The aim is to find, among 12 crystals that contain phosphorus, one with a minimum direct gap of 1.387 eV, give or take 0.100 eV. Candidates are calculated one by one with LAK in VASP. Each candidate's mean nearest-neighbour distance is available from earlier work, summarised here:

| candidate | mean nearest-neighbour distance (Å) |
|---|---|
| Al2GaP3 (P3m1) | 2.381 |
| NbPO5 (C2/c) | 1.644 |
| B2PN (P-4m2) | 1.749 |
| In4As3P (Cm) | 2.644 |
| CaPbPBr (Pmm2) | 2.763 |
| GaP (zinc blende) | 2.389 |
| Ca2LaGeP (P4mm) | 2.821 |
| Al3BAs2P2 (Pm) | 2.240 |
| Ga4As3P (Cm) | 2.446 |
| In3As2P (P3m1) | 2.641 |
| ZnSiP2 (P-4m2) | 2.310 |
| Y2AsPO8 (I-4m2) | 1.738 |

For crystals that contain phosphorus, earlier data suggest the mean nearest-neighbour distance and the minimum direct gap mostly move in opposite directions: a larger mean nearest-neighbour distance usually means a smaller minimum direct gap. This steers the search.

First up is CaPbPBr, which gives 1.106 eV.

Too low, so the next pick has a smaller mean nearest-neighbour distance. That is In4As3P, at 2.644 Å, and it comes out at 0.499 eV.

The value for In4As3P drifted away from the target despite its mean nearest-neighbour distance. So mean nearest-neighbour distance is not all that matters, and the search carries on. Since the value falls short, we turn to GaP, with a smaller mean nearest-neighbour distance of 2.389 Å. The result is 2.586 eV.

A linear estimate from the last two results points to a mean nearest-neighbour distance of about 2.535 Å. The closest remaining candidate is Ga4As3P (2.446 Å), which gives 1.302 eV.

That matches 1.387 eV closely enough, so this crystal is the one.